Finding the pressure that gives AlGaIn2S6 (P-6m2) the minimum direct gap I want

To find the pressure at which AlGaIn2S6 (P-6m2) has a minimum direct gap of 0.51 eV (within 0.01 eV), I ran a series of RPBE calculations with GPAW 26.7.0. The crystal structures were relaxed beforehand with r2SCAN. The calculations can only be done at 0, 0.5, 1, 1.5 and 2 GPa, not at values in between.

The search begins at 1.5 GPa, which gives 0.55 eV.

The result lies above the target, and a second run at 0.5 GPa is needed to see which way the value moves. It comes out at 0.48 eV.

From a straight line through the last two runs, the target should be met at around 0.93 GPa. The closest setting is 1 GPa, and it gives 0.51 eV.

That is within the tolerance of the target, so the search stops here.